### A target bulk modulus among crystals of space group P-3m1 that contain antimony

The task is to find, among 8 crystals of space group P-3m1 that contain antimony, a crystal whose bulk modulus is 54.0 GPa to within 0.7 GPa. I run PET-MAD-S 1.6 calculations in UPET for one candidate after another. For each candidate, the formation energy is known from earlier calculations and is given here.

| candidate | formation energy (eV/atom) |
|---|---|
| BaCd2Sb2 | −0.7052 |
| BaCa2Sb2 | −1.3008 |
| SrMg2Sb2 | −0.9491 |
| AlIn2Sb3 | −0.0190 |
| Ba2Ag2BiSb | −0.8760 |
| CaCd2Sb2 | −0.5892 |
| In2AuSb3 | −0.0234 |
| LiSbTe2 | −0.5105 |

Earlier results for crystals of space group P-3m1 that contain antimony show that those with a higher formation energy mostly have a higher bulk modulus. I use this to guide my choice.

I start with Ba2Ag2BiSb, whose bulk modulus comes out as 37.6 GPa.

Too low, so the next candidate should have a higher formation energy. I pick AlIn2Sb3, with −0.0190 eV/atom, which gives 54.2 GPa.

This crystal meets the requirement, so no further candidates need to be checked.